This search identifies, among 8 crystals that contain bismuth, a crystal whose Fermi velocity equals 10.91 ×10⁵ m/s within 0.20 ×10⁵ m/s, calculating one candidate at a time (LDA, FLEUR MaX-R8.1). The underlying crystal structures were obtained by relaxation with PBE. Known values of mean atomic mass for all candidates are given below.

| candidate | mean atomic mass (u) |
|---|---|
| InCuSnBi (P3m1) | 126.51 |
| PbBi (P4/mmm) | 208.09 |
| GePbBiP (R3m) | 129.95 |
| YBi (rock salt) | 148.94 |
| TlBi2 (P6/mmm) | 207.45 |
| NiBi (NiAs type) | 133.84 |
| MnBi (NiAs type) | 131.96 |
| MgNiBi (half-Heusler) | 97.33 |

Earlier results show that crystals that contain bismuth with a higher mean atomic mass mostly have a higher Fermi velocity. The selection follows this trend. First, YBi is calculated: 6.91 ×10⁵ m/s. To raise the result, the next candidate has a higher mean atomic mass: PbBi at 208.09 u, yielding 10.94 ×10⁵ m/s. This crystal meets the target of 10.91 ×10⁵ m/s, ending the search after two runs.